This example searches 10 crystals of two elements for a Debye temperature of 595 K, within 20 K. Using GPAW 26.7.0 with PBEsol, we calculate the candidates one by one. Each candidate's mean atomic mass is known in advance. The values are as follows.

| candidate | mean atomic mass (u) |
|---|---|
| NbZn3 (Cu3Au type) | 72 |
| Mo4C3 (Cmmm) | 60 |
| In2Pt (antifluorite) | 142 |
| BaCa3 (Fm-3m) | 64 |
| LaAg (CsCl type) | 123 |
| TaMo2 (P-3m1) | 124 |
| Cu3Pt (Cu3Au type) | 96 |
| VC (rock salt) | 31 |
| NiS (rock salt) | 45 |
| LaN (rock salt) | 76 |

Earlier results for crystals of two elements show that those with a higher mean atomic mass mostly have a lower Debye temperature, and this guides the choice of candidates.

First we calculate BaCa3 and obtain 177 K. As the value falls short of the target, a crystal with a lower mean atomic mass is chosen next. This is NiS, at 45 u, and the result is 432 K. A straight line through the last two results puts the target at a mean atomic mass of about 33 u. Of the remaining candidates, VC comes nearest, with 31 u, and gives 977 K. After three runs, it is worth taking stock. The rule behind the search, together with the values computed so far, places the wanted mean atomic mass between 31 u and 45 u. None of the candidates left to try has a value in that interval, so the search stops at this point. Of the crystals computed, NiS came closest, at 432 K.